Which of 15 crystals of space group P4/mmm has a mean nearest-neighbour distance of 2.4855 Å, within 0.0400 Å? The mean nearest-neighbour distance is calculated with PBEsol in VASP, one candidate at a time. The candidates and their known mean atomic mass:

```
candidate   mean atomic mass (u)
MnAl2W                        73
BaGa2SnO6                     49
Sn4Te2SeS                    105
Fe2PtIr                      125
Al2Co3Mo                      54
CaHfAl2O6                     37
La2AlFeO6                     46
Ba3Zr2SnO9                    57
BaCaS2                        60
In2PN                         69
BaHf2W2S6                     96
MgNbPt2                      127
Cs2SnPbBr6                   107
NbRu2Mo                       98
La2YScO6                      51
```

The mean atomic mass serves as a guide here, since earlier results for crystals of space group P4/mmm show that a higher mean atomic mass mostly comes with a larger mean nearest-neighbour distance.

We start with MnAl2W and obtain 2.7054 Å. Too high, so next comes a crystal with a lower mean atomic mass: Al2Co3Mo, at 54 u. It gives 2.4556 Å. This crystal is the one sought, and the search ends here.